## Crystals that contain zinc with a chosen formation energy

Which of these 9 crystals that contain zinc has a formation energy of -1.3511 eV/atom, within 0.0500 eV/atom? Each candidate is calculated in turn, with HSE06 in the unnamed code. For each candidate the mean atomic mass is available in advance:

\begin{tabular}{lrr}
\hline
candidate & structure & mean atomic mass (u) \\
\hline
Mg2ZnCdO4 & P3m1 & 36.3 \\
ZnCd5O6 & P31m & 60.3 \\
ZnBeTeSe & I-4m2 & 70.2 \\
ZnSnSb2 & I-42d & 106.9 \\
Zn2CdO3 & Cmc2\_1 & 48.5 \\
ZnSiP2 & I-42d & 38.9 \\
Zn2Ge3 & C2/m & 69.7 \\
ZnSnP2 & I-42d & 61.5 \\
Zn2Sn2Sb3P & C2 & 95.6 \\
\hline
\end{tabular}

The choice rests on earlier results for crystals that contain zinc. In these, the mean atomic mass and the formation energy mostly rise together.

For Zn2Sn2Sb3P, the first candidate, the calculation gives -0.1368 eV/atom. Too high. Next comes a crystal with a lower mean atomic mass, ZnSnP2 (61.5 u). Result: -0.2635 eV/atom. The last result is too high. So a crystal with a lower mean atomic mass is next: Mg2ZnCdO4, with 36.3 u. It gives -1.9630 eV/atom. Linear estimate from the last two results: a mean atomic mass of about 45.4 u. The nearest remaining candidate is Zn2CdO3 (48.5 u). Result: -1.3692 eV/atom. The result is within the tolerance. The search ends with this crystal.